The aim of this search is to find the share of S replaced by Se at which the density of Cd2TeS (P3m1) reaches 5.693 g/cm³, within 0.010 g/cm³. Each setting is checked by a calculation with PBEsol in SIESTA. Runs are possible only at the following settings: 0, 25, 50, 75 and 100 %.

A first calculation at 100 % yields 5.823 g/cm³.

With the starting setting at the edge of what is available and its result above the target, the search can only proceed in one direction. It moves to 50 %, where the calculation returns 5.688 g/cm³. The result is within the tolerance, so the workflow accepts it and stops the search.